Which of 11 crystals that contain carbon has a maximum zone-centre phonon frequency without LO shift of 478 cm⁻¹, within 20 cm⁻¹, is settled here by calculating the candidates one after another with LDA in GPAW.

Already known for all candidates, the mean atomic mass is collected in the table below.

| candidate | structure | mean atomic mass (u) |
|---|---|---|
| ZrC | rock salt | 51.6 |
| Sc3TlC | Pm-3m | 70.3 |
| HfAg3C | Pm-3m | 102.8 |
| Ge7C | P3m1 | 65.1 |
| SiSnC2 | P-6m2 | 42.7 |
| YAg3C | Pm-3m | 84.9 |
| HfSiC2 | P3m1 | 57.6 |
| TiC | rock salt | 29.9 |
| TiSi2C3 | I-4m2 | 23.3 |
| NbSiC2 | P-4m2 | 36.3 |
| Si2Ge2SnC | P3m1 | 55.4 |

Within crystals that contain carbon, earlier results show that the maximum zone-centre phonon frequency without LO shift is mostly lower where the mean atomic mass is higher. This tendency guides the selection.

Starting with Si2Ge2SnC, the calculation gives 741 cm⁻¹.

Too high a result points to a higher mean atomic mass, and YAg3C, at 84.9 u, is calculated next, yielding 434 cm⁻¹.

Too low a result points to a lower mean atomic mass, and Sc3TlC, at 70.3 u, is calculated next, yielding 466 cm⁻¹.

Since the result is close enough to the target of 478 cm⁻¹, this is the crystal sought, found after three runs.